The goal is a lattice parameter c of 6.583 Å, within 0.008 Å, for LaAsO4 (I4_1/amd). The setting to adjust is the pressure, and each run uses PET-OMat-S+D3(BJ) in UPET 0.3.1. The settings that can be run are 0, 4, 8, 12 and 16 GPa, and nothing in between.

Starting at 12 GPa, the result is 6.479 Å. So far the result is too low, and it is known that pressure usually shortens the lattice parameters. The search therefore continues with 4 GPa and obtains 6.560 Å.

The last two runs, joined by a straight line, point to about 1.7 GPa. At 0 GPa, the nearest setting available, the result is 6.600 Å. In the end, neither 0 GPa nor 4 GPa gives a result within the tolerance, although 6.583 Å lies between their results and the two settings are neighbours. The closer one is 0 GPa, at 6.600 Å. A straight line through both results hits the target near 1.7 GPa.

To summarise, the next table shows all of these runs in the order they were performed.

```
pressure (GPa)  c (Å)
12              6.479
4               6.560
0               6.600
```